We look for the pressure that brings the minimum direct gap of HfTiO4 (I-4m2) to 2.521 eV, within 0.006 eV, calculating each setting with PBEsol in VASP. Only the settings 0, 3, 6 and 12 GPa are available, so the search is limited to these values.

The search opens with a run at 0 GPa, which gives 2.509 eV.

The value from the first run, made at the extreme setting, is too low. With only one direction left, we take 3 GPa next. The result is 2.538 eV. The search stops here. The results for 0 GPa and 3 GPa, adjacent settings, enclose the target of 2.521 eV, but neither is close enough. We record 0 GPa, with 2.509 eV, as the closest, and estimate by linear interpolation that the target would be reached at about 1.2 GPa.